Target: a work function of 3.03 eV (within 0.08 eV) among 14 films with (110) faces. Candidates are calculated one at a time with PBEsol using SIESTA.

The following values of mean nearest-neighbour distance come from earlier calculations on the candidates.

```
candidate,crystal structure,film,mean nearest-neighbour distance (Å)
LiScAg2(110),–,"10 Å, Li at the surface",2.786
LaMg3(110),Fm-3m,7.9 Å,3.145
Ni(110),fcc,12.2 Å,2.395
ScBi(110),rock salt,14.7 Å,2.943
Lu2ScAg3(110),–,"7 Å, Lu at the surface",2.879
LuAu(110),CsCl type,7.4 Å,2.930
ZnCu(110),CsCl type,8.2 Å,2.498
PtSn4(110),Ccce,11.2 Å,2.730
Fe3Ni2(110),–,"8 Å, Fe at the surface",2.326
Ni2Cu(110),–,"7 Å, Cu at the surface",2.443
CoPt(110),–,"8 Å, Co at the surface",2.533
Ni2PtSn(110),–,"8 Å, Sn at the surface",2.575
AgSe(110),zinc blende,8.3 Å,2.561
MgPd(110),CsCl type,11.3 Å,2.687
```

Earlier results for films with (110) faces show that those with a larger mean nearest-neighbour distance mostly have a smaller work function. This trend guides the choice of candidates, and it applies only to films with (110) faces.

The first candidate is ZnCu(110), with a work function of 4.44 eV. Above target, so a larger mean nearest-neighbour distance is needed. Lu2ScAg3(110), at 2.879 Å, gives 3.05 eV. This crystal is the one sought, and the search ends after two runs.